The target is a density of states near the Fermi level of 0.60 states/eV per atom, within 0.01 states/eV per atom. The candidates are 8 films that contain nickel. Each run uses PBEsol in CP2K on one candidate. The mean nearest-neighbour distance of each candidate is known from earlier calculations. The table lists these values.

```
candidate       crystal structure                    film  mean nearest-neighbour distance (Å)
CoNiSi4(11-20)               R-3m                   3.8 Å                               2.2936
NiP(001)                     Pbca                   8.9 Å                               2.1970
CoNiAs2(11-20)                  –  7 Å, Co at the surface                               2.3165
LaNiBN(001)                P4/nmm                   7.5 Å                               1.9202
NiPtGe2(100)               Pmn2_1                   5.4 Å                               2.4057
HfNiGe2(100)               Pmn2_1                   5.8 Å                               2.5267
NiB(001)                     Cmcm                   7.4 Å                               1.9284
NiGe(001)                    Pnma                   8.6 Å                               2.3533
```

The choice of candidates is guided by earlier results. For films that contain nickel, those with a larger mean nearest-neighbour distance mostly have a higher density of states near the Fermi level. The search starts with LaNiBN(001). The result is 0.54 states/eV per atom. The target is higher than this. A larger mean nearest-neighbour distance is needed. NiB(001), with 1.9284 Å, yields 0.34 states/eV per atom. The result for NiB(001) departs from the expected trend. The mean nearest-neighbour distance does not account for everything. Further candidates follow. A larger mean nearest-neighbour distance should bring the value up. So we try HfNiGe2(100), at 2.5267 Å. The result is 0.60 states/eV per atom. This is within the tolerance. This crystal is the one sought.